Here we search 9 films that contain cadmium for an ionisation energy of 5.86 eV within 0.06 eV. We run PBEsol calculations in Quantum ESPRESSO 7.5, one candidate after the other. The table below lists the mean nearest-neighbour distance of each candidate, taken from earlier calculations.

```
candidate          crystal structure    film  mean nearest-neighbour distance (Å)
ZnCdSe2(11-20)                  P3m1   4.1 Å                                2.419
CdS(11-20)                  wurtzite   4.1 Å                                2.446
Cd5Te2SeS2(11-20)                R3m   4.3 Å                                2.566
NaLaCd4P4(100)                  P2/m  14.0 Å                                2.631
Cd2TeSe(11-20)                   R3m   4.5 Å                                2.618
ZnCd3Se4(11-20)                 P3m1   8.4 Å                                2.518
MgCd2AsP(11-20)                 P3m1   8.4 Å                                2.621
Zn4CdTe5(11-20)                  R3m   6.5 Å                                2.612
Be2Cd3TeS4(100)                I-4m2   3.9 Å                                2.221
```

For films that contain cadmium, earlier results give a useful rule: the mean nearest-neighbour distance and the ionisation energy mostly move in opposite directions, so a larger mean nearest-neighbour distance points to a lower ionisation energy. We let this guide the search.

We start with Zn4CdTe5(11-20). Its ionisation energy is 5.22 eV.

Since we are below the target, we move to a smaller mean nearest-neighbour distance. The candidate is ZnCd3Se4(11-20) (2.518 Å), and it gives 5.84 eV.

This crystal is the one we were looking for, since its result lies within the tolerance of the target.